**Finding the biaxial strain in the (111) plane that gives Si3N4 (I-43d) the wanted volume per atom**

To find out at which biaxial strain in the (111) plane the volume per atom of Si3N4 (I-43d) equals 10.209 Å³ within 0.050 Å³, a series of PBE runs was made in the unnamed code. Runs exist for -3, -1.5, 0, +1.5 and +3 % and for no other settings.

At -1.5 %, the first result is 9.538 Å³. So far the result is too low. We know that stretching a crystal usually gives it more volume, so the search moves to 0 %. That run gives 9.765 Å³.

A straight line through the last two runs reaches the target at about +2.9 %. The nearest available setting is +3 %, which gives 10.241 Å³. That counts as a match for the target, and the search ends here after three runs.